### Search among crystals of space group P4/mmm for a target density

I looked among 10 crystals of space group P4/mmm for a density of 6.269 g/cm³, within 0.400 g/cm³. The density was calculated for one candidate after another, with PBEsol in VASP.

The table below gives the known mean atomic mass of every candidate.

| candidate | mean atomic mass (u) |
|---|---|
| TiRuBi2O6 | 66 |
| FeNi2Pt3 | 126 |
| Ca2SnPbO6 | 50 |
| Mn3Al5Ag2 | 52 |
| Ti4Au3Ir | 122 |
| CdSn3Te4 | 122 |
| Sc2V2NiAu | 75 |
| KGeI2Br | 89 |
| ZrZnSeO2 | 54 |
| Ta2WMo3 | 139 |

Among crystals of space group P4/mmm, earlier results show that those with a higher mean atomic mass mostly have a higher density. I used this to guide the choice. For the first candidate, TiRuBi2O6, the density is 9.155 g/cm³. Since the result is too high, the next candidate has a lower mean atomic mass. I chose Ca2SnPbO6 (50 u), which gives 6.008 g/cm³. This crystal is the one I was looking for.